## Which of the crystals of space group Ibam has the wanted band gap

Calculations with PBEsol, run in VASP 6.6.1, are used here to find which of 11 crystals of space group Ibam has a band gap of 0.78 eV, within a tolerance of 0.08 eV, testing one candidate at a time.

We already know the mean atomic mass of all candidates. The table lists it.

```
candidate    mean atomic mass (u)
Rb2CoSe2                       78
Cs2MnSe2                       96
Cs2CoSe2                       97
Na2CaSe2                       49
Tl2Au2SnS4                    117
InAg3S2                        84
Y2Br3N                         72
K2MnS2                         39
Cs2SiP2                        71
Sr2Au3PdGe4                   116
Ba2HgBi2                      179
```

For crystals of space group Ibam, earlier results suggest a useful rule: where the mean atomic mass is higher, the band gap is mostly smaller. This helps decide which candidate to try. First in line is Y2Br3N, with a result of 2.73 eV. To bring the value down toward the target, we take Tl2Au2SnS4, with a higher mean atomic mass of 117 u. Its result is 0.84 eV. With this, the target of 0.78 eV is met within the tolerance, and the search among the crystals is over.